# Finding a target mean nearest-neighbour distance among crystals that contain nickel

Among 11 crystals that contain nickel, which one has a mean nearest-neighbour distance of 2.33 Å to within 0.01 Å? We calculate the mean nearest-neighbour distance with r2SCAN in the unnamed code, taking one candidate at a time. Before the search begins, the mean atomic mass is known for all candidates. The values are listed below.

```
candidate            mean atomic mass (u)
CoNi2Mo2Si4 (P3m1)                  53.40
In3Ni2Au (Cmmm)                    109.80
Ni3Sn2S2 (R-3m)                     68.23
Sc2Ni3S2 (R-3m)                     47.16
Co3Ni3Sn4Te2S2 (Cm)                 81.93
NiAuSnSb (P3m1)                    124.03
FeNi3Si8 (Cmmm)                     38.05
InNiCuAg (P4/mmm)                   86.23
Ni7Pd (Fm-3m)                       64.66
HfTiNi2Sn2 (Pmn2_1)                 96.86
AlNiRu2 (F-43m)                     71.95
```

Earlier results for crystals that contain nickel show that those with a higher mean atomic mass mostly have a larger mean nearest-neighbour distance. We use this to guide the choice among the candidates.

For In3Ni2Au, the first candidate, the calculation yields 2.66 Å.

Since the value is too high, we choose CoNi2Mo2Si4, which has a lower mean atomic mass of 53.40 u. The calculation yields 2.33 Å.

This is close enough to the target of 2.33 Å, so this is the crystal we set out to find.